**Screening crystals of space group P-3m1 for a target effective hole mass**

I search 9 crystals of space group P-3m1 for an effective hole mass of 0.84 mₑ, within 0.04 mₑ. Each candidate gets its own LDA calculation in CP2K.

We already have the band gap for every candidate from earlier calculations. They are:

| candidate | band gap (eV) |
|---|---|
| CaMg2Sb2 | 0.77 |
| NaAgCl2 | 1.30 |
| Ge2Bi2Te5 | 0.38 |
| CdH2O2 | 1.47 |
| GaInS2 | 0.91 |
| MoSeS | 0.50 |
| MgPb2Se3 | 0.33 |
| Sc2InN3 | 0.93 |
| Ga2InBiO6 | 0.83 |

The choice follows a trend from earlier results for crystals of space group P-3m1: a larger band gap mostly comes with a larger effective hole mass.

Ga2InBiO6 goes first, at 1.93 mₑ. Too high, so I move to a smaller band gap. MgPb2Se3 has 0.33 eV and comes out at 0.15 mₑ. From the last two results, a straight line gives about 0.52 eV for the band gap. I take MoSeS (0.50 eV), the nearest candidate left, and get 0.83 mₑ. That is within the tolerance, so this is the crystal the search was for.